Matching a required density of states near the Fermi level within crystals that contain niobium

This section searches 10 crystals that contain niobium for a density of states near the Fermi level of 0.509 states/eV per atom ± 0.030 states/eV per atom. Calculations use LDA in Quantum ESPRESSO, one candidate at a time. Values of the mean nearest-neighbour distance, known from earlier calculations, are:

```
candidate                  mean nearest-neighbour distance (Å)
NbPbO3 (cubic perovskite)                                2.170
ZrNbN2 (P-6m2)                                           2.202
Nb2Se5 (I4/mmm)                                          2.414
NbN (wurtzite)                                           1.962
Nb2W (I4/mmm)                                            2.755
NbMo3 (P4/mmm)                                           2.720
NbAs (rock salt)                                         2.592
NbMoN2 (P-3m1)                                           2.165
Ta3Nb (P4/mmm)                                           2.816
Li2NbSe2 (P-4m2)                                         2.515
```

The choice of the next candidate follows a trend seen in earlier results for crystals that contain niobium: a larger mean nearest-neighbour distance mostly comes with a higher density of states near the Fermi level.

1. For NbAs, the first candidate, the calculation gives 0.843 states/eV per atom.
2. Too high. Next candidate with a smaller mean nearest-neighbour distance: Nb2Se5 (2.414 Å), result 0.528 states/eV per atom.

This crystal fits the search, which ends after two runs.